## Searching crystals that contain hafnium for a target bulk modulus

Goal: a bulk modulus of 38 GPa ± 8 GPa among 12 crystals that contain hafnium. Candidates are calculated one by one (PET-OMat-S, UPET).

Known formation energies of the candidates, from earlier calculations:

<table>
<tr><th>candidate</th><th>formation energy (eV/atom)</th></tr>
<tr><td>HfWSi4 (Amm2)</td><td>-0.216</td></tr>
<tr><td>HfMo2CN2 (P3m1)</td><td>-0.556</td></tr>
<tr><td>LiHf2 (I4/mmm)</td><td>0.144</td></tr>
<tr><td>HfTaVN3 (P3m1)</td><td>-1.247</td></tr>
<tr><td>BaHfCCl (R3m)</td><td>-0.864</td></tr>
<tr><td>Hf2SiN4 (Cc)</td><td>-1.388</td></tr>
<tr><td>MgHfAs2 (I-42d)</td><td>-0.490</td></tr>
<tr><td>HfWSi (P3m1)</td><td>0.043</td></tr>
<tr><td>HfMn3Fe3Ge6 (P2)</td><td>-0.275</td></tr>
<tr><td>HfTi4C2N3 (R3m)</td><td>-1.432</td></tr>
<tr><td>HfSi4GeN8 (P1)</td><td>-0.882</td></tr>
<tr><td>HfNb3Mo2C3 (P3m1)</td><td>-0.418</td></tr>
</table>

In earlier results for crystals that contain hafnium, formation energies and bulk moduli mostly move in opposite directions, a higher formation energy going with a lower bulk modulus. This guides the choice.

The first candidate is HfWSi, with a bulk modulus of 151 GPa.

To come down, the search turns to a higher formation energy: LiHf2 (formation energy 0.144 eV/atom) yields 42 GPa.

So this crystal is the one sought.